Among 8 crystals of space group P-6m2 that contain carbon, one is sought whose density equals 12.71 g/cm³ to within 0.30 g/cm³. Calculations with optB86b-vdW in VASP are made for a single candidate at a time. The candidates, with their previously known mean atomic masses, are these:

| candidate | mean atomic mass (u) |
|---|---|
| SiGe2C | 46 |
| Nb5C2N3 | 53 |
| Ti5C2N3 | 31 |
| Ta2W3C5 | 97 |
| V2W3C5 | 71 |
| Zr5C2N3 | 52 |
| W3Mo2C5 | 80 |
| TiWPC | 69 |

The choice is guided by earlier results for crystals of space group P-6m2 that contain carbon, in which a higher mean atomic mass usually accompanies a higher density.

TiWPC is taken first, and its density is 9.16 g/cm³. The value falls short of the target, so the next candidate should have a higher mean atomic mass. W3Mo2C5, at 80 u, gives 12.80 g/cm³. That matches the target of 12.71 g/cm³ to within tolerance, so this crystal is the one sought, found after two runs.